# Finding the strain along [010] under uniaxial stress that gives ZrHfO4 (Pc) its target effective hole mass

This memo tracks a search: for ZrHfO4 (Pc), what strain along [010] under uniaxial stress brings the effective hole mass to 2.06 mₑ within 0.02 mₑ? Each run uses SCAN in VASP 6.6.1. We did not relax the structures in this step. That had already been done with PBEsol. The settings available for runs are 0, +0.8, +1.6 and +2.4 %, and only those.

First up is +0.8 %, giving 2.00 mₑ. This falls short of the target, but from one run the direction is unclear. A run at 0 % gives 1.97 mₑ. The straight line through the two most recent runs hits the target around +2.40 %. At +2.4 %, the nearest available setting, we get 2.22 mₑ. The runs at +0.8 % and +2.4 % fall on either side of the target. A run at +1.6 %, between the two, gives 2.09 mₑ. Bottom line: no available setting meets the tolerance. The results for neighbours +0.8 % and +1.6 % sit on either side of 2.06 mₑ. The nearer one is +1.6 %, at 2.09 mₑ, and a straight-line fit between the two reaches the target at about +1.33 %.

Here is the full list of runs described above, in order:

```
strain (%)  hole mass (mₑ)
0.8                   2.00
0                     1.97
2.4                   2.22
1.6                   2.09
```